Using CHGNet 0.3.0 in the chgnet package, the pressure was adjusted from run to run to bring the lattice parameter a of ZnO (zinc blende) to 4.5656 Å, within 0.0060 Å. The available settings are limited to 0, 3, 6, 9 and 12 GPa.

The search begins at 0 GPa, which yields 4.6300 Å. The value so far is too high. Since pressure usually shortens the lattice parameters, the next run used 6 GPa, which gave 4.5629 Å. As this is close enough to the target of 4.5656 Å, no further runs were needed. An interpolation between the calculated points places exactly 4.5656 Å at about 5.76 GPa.